# Solution sheet: band gap of crystals of space group R3m that contain arsenic

Goal: a band gap of 1.624 eV, within 0.040 eV. Candidates: 8 crystals of space group R3m that contain arsenic. Method: B3LYP in VASP 6.6.1, one candidate per run. Relaxation of the structures was done earlier, with PBEsol. Each candidate's mean atomic mass is known in advance. It is given below.

```json
[
  {"candidate": "AlBAs2", "mean atomic mass (u)": 46.9},
  {"candidate": "Al2SbAs", "mean atomic mass (u)": 62.7},
  {"candidate": "In2AsP", "mean atomic mass (u)": 83.9},
  {"candidate": "Al3InAs4", "mean atomic mass (u)": 61.9},
  {"candidate": "Tl3AsS3", "mean atomic mass (u)": 112.0},
  {"candidate": "AlGaIn2As4", "mean atomic mass (u)": 78.3},
  {"candidate": "Al2AsP", "mean atomic mass (u)": 40.0},
  {"candidate": "Al4SbAs2P", "mean atomic mass (u)": 51.3}
]
```

For crystals of space group R3m that contain arsenic, those with a higher mean atomic mass mostly have a smaller band gap. This guides the choice. The calculation for Al2AsP comes first. It gives a band gap of 2.700 eV. Too high. Next is In2AsP, whose mean atomic mass is higher (83.9 u). The result is 1.046 eV. A linear estimate from the last two results gives a mean atomic mass of about 68.6 u. The closest remaining candidate is Al2SbAs (62.7 u). Its result is 1.574 eV. Linear estimate for the mean atomic mass: about 60.7 u. Nearest remaining candidate: Al3InAs4, with 61.9 u. Result: 2.111 eV. Result: no crystal found. The runs so far and the search rule place the mean atomic mass between 61.9 u and 62.7 u. No untried candidate lies in that range. The closest value came from Al2SbAs, with 1.574 eV.